# Screening crystals of three elements for a target refractive index

Goal: a refractive index of 3.067, within 0.040, among 12 crystals of three elements. Method PBEsol, program VASP, one crystal per run. From earlier calculations, band gap is already available for each candidate:

\begin{tabular}{lr}
\hline
candidate & band gap (eV) \\
\hline
ZrPtSi (half-Heusler) & 1.395 \\
SrSnO3 (cubic perovskite) & 1.304 \\
Mg2Pt3O8 (R-3m) & 1.698 \\
YScO3 (R32) & 4.356 \\
CaLiN (Pnma) & 1.488 \\
TaAgO3 (R-3c) & 1.712 \\
Al6As5P (Pm) & 1.230 \\
SiSn3O8 (P2) & 1.607 \\
Al5As2P3 (I-4m2) & 1.317 \\
Ga2Se2S (Imm2) & 1.253 \\
Ca2SeO (P4/mmm) & 1.949 \\
Li4Br3Cl (Pm-3m) & 5.269 \\
\hline
\end{tabular}

The choice of candidates relies on earlier results for crystals of three elements, in which a larger band gap has mostly come with a lower refractive index. Began with Li4Br3Cl, which gives 1.855. This is too low, so the next candidate has a smaller band gap: Ca2SeO, with 1.949 eV. It gives 2.284. Below target, so smaller band gap next: Al6As5P, band gap 1.230 eV, gives 3.058. This is the crystal sought. Search closed.